At which biaxial strain in the (100) plane does the density of HfWO4 (Pc) reach 10.35 g/cm³, within 0.01 g/cm³? Calculations with PBE in VASP answer this. Only the values -2.25, -1.5, -0.75 and 0 % can be sampled in the calculations.

We start at 0 %. The result is 10.09 g/cm³.

The last value was too low. It is known that stretching a crystal usually lowers its density. This points to -1.5 % as the next setting. The run gave 10.27 g/cm³.

A linear estimate from the last two runs puts the target near -2.17 %. The closest setting is -2.25 %. It gives 10.34 g/cm³.

This is within the tolerance of the target. The search ends here.

All runs described above are listed below in the order they were made.

| strain (%) | density (g/cm³) |
|---|---|
| 0 | 10.09 |
| -1.5 | 10.27 |
| -2.25 | 10.34 |